A survey of crystals of space group R-3m in pursuit of a target elastic constant C33

One at a time, 12 crystals of space group R-3m are examined with MACE-MPA-0 in MACE 0.3.16 to find a crystal whose elastic constant C33 comes to 536.04 GPa, within 20.00 GPa.

Each candidate's volume per atom is known from earlier work of this kind and is shown in the following table.

```
candidate   volume per atom (Å³)
Zr2HfNbO8                  11.06
Ca8ZnCdO10                 13.62
La2GaAgAu4                 23.04
HgPb3Se4                   28.52
Al2Ni3Cu3                  11.92
Sc3S2                      19.50
MnCoS2                     14.85
Sc3NO3                     12.59
HfTiCN                     11.09
Hf2Ti2C3N                  11.32
HfCrC2                     10.17
Nb4AlN5                    10.49
```

Earlier results for crystals of space group R-3m show that those with a larger volume per atom mostly have a lower elastic constant C33, and this guides the choice among the candidates.

The search starts with Al2Ni3Cu3, which gives 280.54 GPa. With the value below the target, HfCrC2 is chosen for its smaller volume per atom of 10.17 Å³. Its result is 529.81 GPa. The result identifies this crystal as the one sought, which concludes the search.